Choosing among crystals that contain silicon by transverse speed of sound

Which of 11 crystals that contain silicon has a transverse speed of sound of 3.147 km/s, to within 0.100 km/s? The transverse speed of sound is calculated for one candidate at a time, with PBEsol in the unnamed plane-wave code.

The following table gives the known mean atomic mass for each candidate.

```
candidate           mean atomic mass (u)
CrSi2 (P6_422)                      36.1
W4Si3Ge5 (Imm2)                     98.6
ZrNbSi2 (R-3m)                      60.1
Ta4SiC3 (P6_3/mmc)                  98.5
SiGeSnN4 (Pm)                       39.4
Si7Ge (Pm)                          33.7
Cu2SiTe3 (Imm2)                     89.7
ZrSi2N3 (P-3m1)                     31.6
ZrMoSi2 (R-3m)                      60.8
ZrTiSi (P-62m)                      55.7
SiGe6Sn4C (Cm)                      79.2
```

Among crystals that contain silicon, a higher mean atomic mass has mostly gone with a lower transverse speed of sound in earlier results. This helps us decide which candidate to try. For SiGe6Sn4C, the first candidate, the calculated transverse speed of sound is 2.559 km/s. To bring the value up, we pick a crystal with a lower mean atomic mass: ZrMoSi2, at 60.8 u. This gives 2.697 km/s. The result is below the target, so we move to a crystal with a lower mean atomic mass. We choose ZrTiSi (55.7 u), which gives 4.047 km/s. The last two results, joined by a straight line, point to a mean atomic mass near 59.1 u. We therefore try ZrNbSi2 (60.1 u), the nearest remaining candidate, and obtain 3.195 km/s. That is within the tolerance, so the search ends here after four runs.